Matching a target minimum direct gap of Ga2TeSe (P3m1) through adjustment of the number of layers

The question considered here is which number of layers brings the minimum direct gap of Ga2TeSe (P3m1) to 0.63 eV, to within 0.04 eV. It is answered by calculations in VASP 6.6.1 with PBE+D3(BJ). Runs were possible at 1, 2, 3 and 4 layers only, and the discussion below is confined to these settings.

The search begins at 4 layers, where the result is 0.43 eV. The value obtained at the extreme setting used first is too low. This leaves only the settings on one side to be examined, beginning with 3 layers, for which the calculation gives 0.66 eV. With this result, the target of 0.63 eV is met within the tolerance, and the search concludes after two runs.